This page records a search among 13 crystals of space group R3m that contain sulfur for a band gap of 0.74 eV (tolerance 0.04 eV). Each candidate was calculated individually with r2SCAN+D3(BJ) as implemented in VASP 6.6.1. The geometries were taken from an earlier relaxation performed with PBE+D3(BJ). The table below lists the mean atomic mass of each candidate, which is already known.

```
candidate,mean atomic mass (u)
ZnIn2S4,60
Bi2TeSeS,131
AlInCdS4,55
Al2SeS,41
Bi2Sb2Te3S3,114
In8TeSe6S,97
BiSbSe2S,104
BiSb3S6,77
Bi2Sb2Se3S3,99
Ga2SeS,63
GaInS2,62
GaInSeS,74
BiSbS3,85
```

In earlier results for crystals of space group R3m that contain sulfur, crystals with a higher mean atomic mass have mostly shown a smaller band gap. This observation is used to choose among the candidates.

The search begins with Bi2TeSeS, which gives 0.38 eV. As the result falls short of the target, the search moves to a lower mean atomic mass. The next candidate, BiSbSe2S (104 u), yields 0.53 eV. Linear estimate from the last two points: target at a mean atomic mass of about 66 u. Closest remaining candidate: Ga2SeS, at 63 u. Result: 1.52 eV. Linear estimate from the last two results: a mean atomic mass of about 95 u. The closest remaining candidate is In8TeSe6S, at 97 u. It gives 0.72 eV. This crystal meets the target within the tolerance and is the one sought.